# Choosing the pressure that gives GaP (zinc blende) a target volume per atom

This search seeks the pressure for which the volume per atom of GaP (zinc blende) equals 20.03 Å³ within 0.30 Å³. All runs are PBE calculations in the unnamed code. Only the settings -2, -1, 0, 3, 7, 15, 30, 50, 75 and 100 GPa are available for calculation.

A first calculation at 50 GPa gives 15.12 Å³. The search has so far given a value that is too low. We used the fact that pressure lowers the volume per atom to choose the next setting. That setting is 30 GPa. The result is 16.53 Å³. The last two runs, joined by a straight line, point to about -19.6 GPa. The closest available setting, -2 GPa, gives 21.46 Å³. A linear estimate gives about 7.3 GPa. The nearest setting that can be used is 7 GPa. It gives 19.33 Å³. A linear estimate from the last two runs places the target near 4.0 GPa. The run at 3 GPa, the nearest available setting, gives 20.13 Å³. The target is met within the tolerance. The search ends with this run.